Finding a crystal with the wanted minimum direct gap among crystals that contain indium

Which of 9 crystals that contain indium has a minimum direct gap of 3.4 eV, within 0.1 eV? We calculate the minimum direct gap one candidate at a time with mBJ in VASP 6.6.1. The crystal structures used here are relaxed beforehand with PBE. We start from the mean atomic mass, already known for all candidates:

| candidate | mean atomic mass (u) |
|---|---|
| Al3InP4 (R3m) | 40 |
| NaInO2 (R-3m) | 42 |
| Lu2In3N5 (Immm) | 76 |
| CuInS2 (I-42d) | 61 |
| AlInSe3 (R-3c) | 76 |
| ScInN2 (R-3m) | 47 |
| AlGaInN3 (Cm) | 42 |
| Al3InO6 (R3) | 29 |
| GaIn2BiS6 (R3) | 70 |

Among crystals that contain indium, a higher mean atomic mass mostly goes with a smaller minimum direct gap, according to earlier results. This guides which candidate we try.

1. For GaIn2BiS6, the first candidate, we get 2.2 eV.
2. Too low, so we pick CuInS2, with a lower mean atomic mass of 61 u, and get 0.5 eV.
3. CuInS2 moves the result away from the target, which shows the limits of the mean atomic mass as a guide. Since the value is too low, we try Al3InO6, which has a lower mean atomic mass (29 u). It gives 5.4 eV.
4. Too high, so we pick ScInN2, with a higher mean atomic mass of 47 u, and get 3.4 eV.

That makes this crystal the one we want, and we stop here.